**Finding a target density among crystals of space group P6_3/mmc that contain phosphorus**

We search 14 crystals of space group P6_3/mmc that contain phosphorus for a density of 7.388 g/cm³, within 0.200 g/cm³. Each candidate is calculated in turn with PBEsol in Quantum ESPRESSO.

The table below gives the known mean atomic mass of each candidate.

| candidate | mean atomic mass (u) |
|---|---|
| Ni3Mo2P | 66 |
| MoP | 63 |
| SrCuP | 61 |
| V2PC | 36 |
| Zr2P2S | 55 |
| KCuP | 45 |
| CaCuP | 45 |
| BaInP | 94 |
| BaCuP | 77 |
| NiMoP2 | 54 |
| WP | 107 |
| BaHgP | 123 |
| K3P | 37 |
| Ti2SnP | 61 |

Earlier results for crystals of space group P6_3/mmc that contain phosphorus show that those with a higher mean atomic mass mostly have a higher density. This guides the choice of candidate.

The first candidate is Ni3Mo2P. Its density comes out at 9.477 g/cm³. The result is too high. We turn to a lower mean atomic mass and choose KCuP (45 u). It yields 3.351 g/cm³. This lies below the target. We therefore try MoP, whose mean atomic mass is higher, at 63 u. Its result is 7.466 g/cm³. The crystal matches the target within the tolerance. The search ends.